**Picking out one of the crystals that contain tin by its formation energy**

The task here is to pick out, from 9 crystals that contain tin, one with a formation energy of -0.982 eV/atom to within 0.070 eV/atom. The formation energy is calculated one crystal after another, using r2SCAN+rVV10 in VASP 6.6.1.

Each candidate's mean atomic mass is already available. The list:

```
candidate,structure,mean atomic mass (u)
CdSnO2,P4/nmm,65.8
Zn2GeSn3O6,P4mm,54.6
GeSn3C4,Pmm2,59.6
GeSnO2,P4mm,55.8
Sn2CS2,I4/mmm,62.7
Ge3Sn5O8,Cm,58.7
SnSeS,P6_3mc,76.6
TiNb2SnSe4S4,C2/m,66.4
Sn8Te3Se4S,Pm,105.0
```

The choice leans on earlier results for crystals that contain tin, where a higher mean atomic mass has mostly meant a higher formation energy.

Starting with Sn8Te3Se4S, the calculated formation energy is -0.392 eV/atom. That's too high, so next is a crystal with a lower mean atomic mass: SnSeS, at 76.6 u. It gives -0.494 eV/atom. The result is above the target, so the next candidate should have a lower mean atomic mass. TiNb2SnSe4S4 has 66.4 u and comes out at -0.991 eV/atom. So this crystal is the one, and no further candidates need checking.